**Screening crystals of three elements by maximum zone-centre phonon frequency without LO shift**

We look for a maximum zone-centre phonon frequency without LO shift of 315.1 cm⁻¹, within 10.0 cm⁻¹, among 10 crystals of three elements. One crystal is calculated at a time. The method is SevenNet-l3i5, and the program is SevenNet 0.13.0.

The table below lists the mean nearest-neighbour distance of each candidate. These values come from earlier calculations.

| candidate | mean nearest-neighbour distance (Å) |
|---|---|
| Mg5Zn2O7 (I4/mmm) | 2.13 |
| Zn3Sn2O5 (Imm2) | 2.05 |
| Si2Ge3C (I-4m2) | 2.23 |
| InTlSe2 (I4/mcm) | 2.86 |
| FeNi2Pt (Pmmm) | 2.53 |
| Hf3V2N5 (Immm) | 2.16 |
| SrCa2N2 (P-3m1) | 2.49 |
| Cr6As5P (R32) | 2.43 |
| LuYO3 (P3m1) | 2.25 |
| CoNi2Cu2 (R3m) | 2.50 |

For crystals of three elements, earlier data link mean nearest-neighbour distance and maximum zone-centre phonon frequency without LO shift in opposite directions. A larger mean nearest-neighbour distance mostly comes with a lower maximum zone-centre phonon frequency without LO shift. The search follows this link.

Candidate one is InTlSe2. Its calculated maximum zone-centre phonon frequency without LO shift is 209.7 cm⁻¹.

The result is below the target. The next candidate should have a smaller mean nearest-neighbour distance. That is FeNi2Pt, at 2.53 Å, which gives 220.6 cm⁻¹.

This lies below the target. Next is LuYO3, whose mean nearest-neighbour distance is smaller, at 2.25 Å. Its result is 502.0 cm⁻¹.

A linear estimate from the last two results points to a mean nearest-neighbour distance near 2.44 Å. The closest remaining candidate is Cr6As5P (2.43 Å). Its result is 310.1 cm⁻¹.

This crystal is the one that was searched for.